Finding the right elastic constant C11 among crystals that contain carbon

Which of 11 crystals that contain carbon had an elastic constant C11 of 150.08 GPa, within 20.00 GPa? The elastic constant C11 was calculated for one candidate at a time with PET-OMat-S in UPET 0.3.1. Previous calculations supplied the starting point, namely the formation energy of each candidate, listed here.

```
candidate,structure,formation energy (eV/atom)
Si8GeC,R3m,0.194
Si8PbC,R3m,0.361
Sc2Fe17C3,R-3m,-0.088
Na4Ca2CS2,P4/mmm,-0.256
Zr2HfCN2,P-3m1,-1.567
Si4Ge5Pb2C,P3m1,0.388
Ta2SiC,R-3m,-0.392
HfNb5CN5,P4mm,-1.047
TaCrC2,P4/mmm,-0.183
TaVCN,P3m1,-0.726
ZnCN2,R-3m,-0.082
```

Earlier results for crystals that contain carbon showed that those with a higher formation energy mostly had a lower elastic constant C11, and this guided the choice. The calculation for Zr2HfCN2, the first candidate, gave 426.91 GPa. Since the value was above the target, TaVCN was tried next, with a higher formation energy of −0.726 eV/atom. The result was 572.12 GPa. Contrary to the rule of thumb, TaVCN took the value further from the target. The formation energy alone did not decide the outcome, and the search continued. With the result too high, the next pick was Si4Ge5Pb2C, whose formation energy was higher at 0.388 eV/atom. It gave 68.66 GPa. The last two points, on a straight line, placed the target at a formation energy of about 0.208 eV/atom. Among those left, Si8GeC with 0.194 eV/atom came closest. Its result was 158.44 GPa. With that result, the search had found its crystal after four runs.